# Setting the volume per atom of LiPb2BiO6 (R3) by means of biaxial strain in the (0001) plane

Runs with PET-MAD-S 1.6 in UPET 0.3.1 are used to find the biaxial strain in the (0001) plane at which LiPb2BiO6 (R3) reaches a volume per atom of 13.882 Å³. A deviation of up to 0.010 Å³ is accepted. Calculations are available only at -1.5, -1, -0.5 and 0 %.

The first run is at 0 %. It gives 13.965 Å³. A result that is too high calls for a change of setting. The change is chosen because stretching a crystal usually gives it more volume. −1 % is taken next. It yields 13.806 Å³. The straight line through the last two points gives −0.52 %. The nearest possible setting is −0.5 %. There the value is 13.884 Å³. This value is close enough to the target. The search is complete.